Search for the pressure that gives MoSnO5 (Amm2) a target volume per atom

The question is at which pressure the volume per atom of MoSnO5 (Amm2) reaches 13.2 Å³, within 0.1 Å³. Calculations with PBEsol in the unnamed plane-wave code answer it. Runs are possible only at the following settings: 0, 5, 10 and 15 GPa.

At 0 GPa, the first run gives 13.9 Å³.
The current value is too high. It is known that pressure lowers the volume per atom. The next setting is chosen on that basis. The run uses 5 GPa. It gives 13.5 Å³.
A straight line through the last two runs reaches the target at about 8.8 GPa. The nearest available setting is 10 GPa. It gives 13.2 Å³.
This lies within the tolerance. The search ends after three runs.